I looked for a crystal among 10 crystals that contain cerium with a maximum zone-centre phonon frequency without LO shift of 222.95 cm⁻¹ within 20.00 cm⁻¹, calculating one candidate at a time with SevenNet-l3i5 in SevenNet 0.13.0.

The candidates and their known mean atomic masses are as follows.

| candidate | mean atomic mass (u) |
|---|---|
| CeAl4 (I4/mmm) | 49.6 |
| CeAl2Ir2 (I4/mmm) | 115.7 |
| CeGa2Ir2 (I4/mmm) | 132.8 |
| Ba2CeNbO6 (P4/mmm) | 60.4 |
| LaCeTa2Se2 (P4mm) | 133.1 |
| Ce2SnO6 (P-3m1) | 55.0 |
| CeP (rock salt) | 85.5 |
| CeNO4 (I4_1/amd) | 36.4 |
| BaCeO2F2 (R3m) | 57.9 |
| SrCePdO4 (I4mm) | 56.9 |

In earlier results for crystals that contain cerium, the maximum zone-centre phonon frequency without LO shift was mostly lower where the mean atomic mass was higher. I took this as the guide for the search.

The search begins with LaCeTa2Se2, whose maximum zone-centre phonon frequency without LO shift is 180.39 cm⁻¹. Below the target. CeGa2Ir2 has a lower mean atomic mass, 132.8 u, and gives 240.43 cm⁻¹. So this crystal is the one that was wanted, and no further candidates need to be checked.